## Which of the crystals of space group Amm2 that contain antimony reaches a target Fermi velocity

Among 8 crystals of space group Amm2 that contain antimony, we look for a Fermi velocity of 3.338 ×10⁵ m/s within 0.200 ×10⁵ m/s, computing each candidate with PBE in FLEUR. The crystal structures stem from an earlier relaxation with PBEsol.

The mean atomic mass is already known for every candidate. The table lists it:

| candidate | mean atomic mass (u) |
|---|---|
| SnPbSbCl | 120.78 |
| Ca2AlSb | 57.22 |
| Ca2CdSb | 78.58 |
| Ca2InSb | 79.18 |
| Ca2SnSb | 80.16 |
| CdSnSbCl | 97.08 |
| Ca2GaSb | 67.91 |
| AuSbSeS | 107.44 |

Among crystals of space group Amm2 that contain antimony, a higher mean atomic mass mostly goes with a higher Fermi velocity, according to earlier results. We use this to pick the next candidate. We start with Ca2InSb. The calculation gives 3.621 ×10⁵ m/s. Since the result is too high, we go to a lower mean atomic mass: Ca2CdSb, at 78.58 u, gives 4.816 ×10⁵ m/s. The result for Ca2CdSb moves away from the target, against the rule of thumb. The mean atomic mass is not all that counts. We continue the search. To lower the result, we pick Ca2GaSb, whose mean atomic mass is lower at 67.91 u. The calculation gives 3.456 ×10⁵ m/s. The value meets the target of 3.338 ×10⁵ m/s within the tolerance, so this crystal is the one we want.